## Finding the share of S replaced by Te that gives a target band gap for AgCSN (R3m)

The aim is the share of S replaced by Te at which AgCSN (R3m) has a band gap of 2.467 eV (tolerance 0.030 eV). Runs were done with r2SCAN in the unnamed code. The setting can only take the values 0, 33.3, 66.7 and 100 %.

First run, at 100 %: 2.011 eV. Result of the first run is too low, and it was taken at the outermost setting. The search therefore continues on the only side left, with 33.3 %, giving 2.468 eV. The target was 2.467 eV, and this result is within the tolerance, which ends the search.